# Reaching a target band gap for Ag2S (Cmcm) by adjusting the biaxial strain in the (001) plane

Our task concerns Ag2S (Cmcm). We look for the biaxial strain in the (001) plane at which its band gap is 1.089 eV, within 0.006 eV. The calculations use PBE and run in FLEUR MaX-R8.1. The structures used here were not relaxed with the same method. They were relaxed beforehand with PBEsol. Keep in mind that only a few settings are available. They are -2.4, -1.6, -0.8 and 0 %.

Our starting point is 0 %. There the calculation gives 1.051 eV. A result that is too low at the outermost setting leaves only one direction open. The subsequent run therefore used -0.8 %, for which the value was 1.088 eV. We have hit the target within the tolerance. The search is over.